**Search among crystals of space group P1 for a given band gap**

This search looks for a band gap of 2.89 eV, within 0.10 eV, among 9 crystals of space group P1. Each candidate is calculated in turn, using MS2 in VASP. Before these calculations, all structures had been relaxed with PBE. The mean atomic mass is already known for each candidate:

| candidate | mean atomic mass (u) |
|---|---|
| Cs2Ga2TeS3 | 78.63 |
| HfSi2SnO8 | 40.11 |
| Sr4Hf4Pb4BiAs | 155.51 |
| Hf2NbWO8 | 63.48 |
| ZrSi2SnO8 | 32.84 |
| Cs2Ga2Te3S | 102.52 |
| Al5In3O12 | 33.57 |
| Co2Ni2Si3Ge | 49.02 |
| Al2In4As5P | 76.57 |

Earlier results for crystals of space group P1 show that those with a higher mean atomic mass mostly have a smaller band gap. This guides the choice.

We start with Co2Ni2Si3Ge. It gives 0.00 eV.

The result is below the target. Next is ZrSi2SnO8, whose mean atomic mass is lower, at 32.84 u. It gives 3.64 eV.

By a straight line through the last two points, the target lies at a mean atomic mass near 36.17 u. We pick Al5In3O12, with 33.57 u. It gives 2.92 eV.

This crystal is the match. The search took three runs.